I looked for the thickness of a film with (10-10) faces at which the work function of Ta2N (P-31m) reaches 4.058 eV, within 0.020 eV, by calculating it with PBEsol in the unnamed code. Only 4.6, 9.1, 13.7 and 18.2 Å can be used as settings.

At 18.2 Å, the first calculation yields 4.131 eV.

First run: an extreme setting, and the value is too high. There is nothing further out in that direction, so the search moves the other way. 9.1 Å gives 4.069 eV. That is close enough to the target of 4.058 eV, and no further runs were needed.